Which share of Ga replaced by Al gives MgGa4CdO8 (F-43m) the wanted formation energy

For MgGa4CdO8 (F-43m), we vary the share of Ga replaced by Al and calculate the formation energy with MACE-MPA-0+D3(BJ) in MACE until it meets −2.2271 eV/atom, within 0.0400 eV/atom. The search is limited to the settings 0, 25, 50, 75 and 100 %.

A first run at 50 % returns −2.5000 eV/atom. This is too low, and one run does not show which way to move, so the second run goes to 100 %. It gives −2.9088 eV/atom. A linear estimate from the last two runs puts the target near 17 %. We run at 25 %, the closest available setting, and obtain −2.2993 eV/atom. The direction is right, the step too small. A run further on, at 0 %, yields −2.1016 eV/atom. Between 0 % and 25 % there is no further setting, and the target of −2.2271 eV/atom sits between their results. Neither is within the tolerance. The search reports 25 % as the closest, at −2.2993 eV/atom, and estimates by a straight line that the target lies near 16 %.